Selecting from crystals that contain fluorine by Debye temperature

Calculations with SevenNet-0 in SevenNet are used to search 13 crystals that contain fluorine. The target is a Debye temperature of 253.83 K, with a tolerance of 10.00 K. One candidate is calculated at a time.

For each candidate, the volume per atom has already been calculated. We collect these values here.

| candidate | structure | volume per atom (Å³) |
|---|---|---|
| Ca4OF6 | P4_2/nmc | 14.9 |
| Ga4P3F3 | Cm | 17.9 |
| BePdF6 | R-3 | 11.0 |
| Ge2OF5 | C2/m | 12.1 |
| TiTl2F6 | P-3m1 | 17.5 |
| K2SiF6 | Fm-3m | 15.7 |
| Ti4Pb2ClO9F | Cm | 14.2 |
| Mg4Zn2CoNiF16 | P-1 | 11.7 |
| NaAgF3 | cubic perovskite | 16.4 |
| Sc4N3F3 | C2 | 13.0 |
| Mn3ZnF8 | P2/m | 13.4 |
| GeSn3F8 | C2 | 19.0 |
| NaPF6 | R-3 | 13.7 |

Earlier results for crystals that contain fluorine show a pattern. Those with a larger volume per atom mostly have a lower Debye temperature. This guides the choice of candidates. The starting candidate is Mg4Zn2CoNiF16. The value obtained is 449.49 K. The value is too high. A larger volume per atom is called for, so NaAgF3 comes next (16.4 Å³). The result is 199.23 K. On a linear estimate, the target corresponds to a volume per atom of about 15.4 Å³. The nearest remaining candidate is K2SiF6, with a volume per atom of 15.7 Å³. It yields 260.89 K. With this result the target is met. The search ends here.